# Which of the tin-doped crystals has the substitution energy we need

The question was which of these 12 tin-doped crystals reaches a substitution energy of 0.57 eV, give or take 0.10 eV. I worked through them one by one with PET-OMAD-S in UPET. Earlier calculations give the change in volume per atom for each candidate, as follows:

| candidate | crystal structure | defect | change in volume (%) |
|---|---|---|---|
| AlIr | CsCl type | Sn-doped, cell of 32 atoms | 1.9 |
| Ti2GaN | P6_3/mmc | Sn-doped, cell of 32 atoms | 1.2 |
| BP | Imm2 | Sn-doped, −1.2% biaxial strain in the (110) plane, cell of 32 atoms | 1.3 |
| Nb4FeSi | P4/mcc | Sn-doped, cell of 24 atoms | 2.9 |
| Zr2Hf2CN3 | P3m1 | Sn-doped, cell of 32 atoms | 1.3 |
| PdAs2 | Pa-3 | Sn-doped, cell of 24 atoms | 1.6 |
| Al3In4Sb7 | Cm | Sn-doped, cell of 42 atoms | 0.1 |
| Zr5Ga3O | P6_3/mcm | Sn-doped, cell of 36 atoms | 0.9 |
| Ti2AlN | P6_3/mmc | Sn-doped, cell of 32 atoms | 1.9 |
| Si4GeC3 | Amm2 | Sn-doped, cell of 32 atoms | 1.8 |
| AlGa2SbAs2 | Pmn2_1 | Sn-doped, cell of 24 atoms | 0.2 |
| NiSb | NiAs type | Sn-doped, cell of 32 atoms | -0.1 |

The choice was guided by earlier results on tin-doped crystals: those with a larger change in volume per atom mostly also have a higher substitution energy.

The first candidate was Sn-doped Si4GeC3. Its substitution energy is 2.24 eV. Too high. Next I took Sn-doped Zr5Ga3O, whose change in volume per atom is smaller (0.9 %), and got 1.66 eV. The result exceeded the target, and a candidate with a smaller change in volume per atom was chosen, Sn-doped AlGa2SbAs2 at 0.2 %. This gave 0.80 eV. That was too high. I tried Sn-doped Al3In4Sb7 next, with a change in volume per atom of 0.1 %, which is smaller, and found 0.72 eV. That was too high. I tried Sn-doped NiSb next, with a change in volume per atom of -0.1 %, which is smaller, and found -0.08 eV. I've now made five runs in total and found no crystal that fits. Given the rule I followed in choosing candidates, the results point to a change in volume per atom somewhere from -0.1 % to 0.1 %, yet no remaining candidate sits in that interval. Sn-doped Al3In4Sb7 came nearest, with 0.72 eV.